The share of In replaced by Al at which the lattice parameter c of SrZrIn6 (P4/mmm) attains 9.213 Å, within 0.007 Å, was located by means of MACE-MPA-0 calculations in MACE 0.3.16. Runs are available at 0, 4.17, 8.33 and 16.67 % and at no other settings.

We began at 4.17 %, which yielded 9.314 Å.

As this exceeds the target and the direction of change was not yet known, we performed a further calculation at 16.67 %, which yielded 9.214 Å. The result is within the tolerance, and no further runs were needed. In total the search took two runs.